Picking a crystal from crystals of space group Pm-3 by its minimum optical phonon frequency

We search 10 crystals of space group Pm-3 for a minimum optical phonon frequency of 115.02 cm⁻¹, within 3.00 cm⁻¹, running PET-OMat-S in UPET for one candidate at a time. Earlier calculations give the following values of mean nearest-neighbour distance for the candidates:

```
candidate  mean nearest-neighbour distance (Å)
ZnNiW6                                    2.55
Nb6InTl                                   2.73
Ta6GaPb                                   2.69
NiRuMo6                                   2.52
Zr6ZnNi                                   2.78
CoNiMo6                                   2.50
Ti6ZnNi                                   2.53
Cr6GaPb                                   2.22
CuPtW6                                    2.55
Ta6ZnNi                                   2.63
```

Earlier results for crystals of space group Pm-3 point to a trend. A larger mean nearest-neighbour distance mostly comes with a lower minimum optical phonon frequency, so we pick candidates accordingly.

For Nb6InTl, the first crystal calculated, the minimum optical phonon frequency is 45.33 cm⁻¹. That's too low, so next is a crystal with a smaller mean nearest-neighbour distance: CoNiMo6, at 2.50 Å. It gives 116.03 cm⁻¹. The result is close enough to 115.02 cm⁻¹, so we have found the crystal we were after.